Picking from crystals of space group I-4m2 that contain silver by mean nearest-neighbour distance

9 crystals of space group I-4m2 that contain silver. Looking for a mean nearest-neighbour distance of 2.85 Å (within 0.03 Å). One calculation per candidate, PET-OMAD-S in UPET. Candidates and their mean atomic mass, known in advance:

| candidate | mean atomic mass (u) |
|---|---|
| BaMgAgGe2 | 83 |
| SrCuAgGe2 | 81 |
| InAg2IN2 | 81 |
| InCuAg2 | 99 |
| Cu2AgCl3 | 57 |
| ZrZnAgC2 | 58 |
| CsKAgBiI4Br2 | 116 |
| CsKAgBiI2Br4 | 106 |
| In2AgAsSe2 | 95 |

We pick using a trend seen before in crystals of space group I-4m2 that contain silver. Those with a higher mean atomic mass mostly have a larger mean nearest-neighbour distance. The trend is not assumed beyond crystals of space group I-4m2 that contain silver.

Began with CsKAgBiI2Br4, which gives 3.03 Å. Over target, so lower mean atomic mass next. Candidate In2AgAsSe2, mean atomic mass 95 u. Result: 2.61 Å. Linear estimate for mean atomic mass: 101 u. InCuAg2 is closest among those left, with 99 u. Value 2.84 Å. This is the one. We stop here.